The question is at which shear strain between [001] and [100] the mean nearest-neighbour distance of YZnPt (I4mm) reaches 2.772 Å, within 0.002 Å. Calculations with PBEsol in GPAW 26.7.0 are used to answer it. The accessible settings are limited to 0, +0.75, +1.5 and +2.25 %.

At 0 %, the first calculation gives 2.794 Å. The opening run, at an outermost setting, returned a value above the target. All remaining candidates lie on one side of it. The search continues with +1.5 %, which gives 2.777 Å. Drawing a straight line through the two latest points places the target near +1.94 %. The run is made at +2.25 %, the nearest available setting, and gives 2.769 Å. The settings +1.5 % and +2.25 % are neighbours, and their results enclose the target of 2.772 Å. Both fall outside the tolerance. Of the two, +2.25 % is closer, with 2.769 Å. The target would be reached at about +1.97 % on a straight line between them.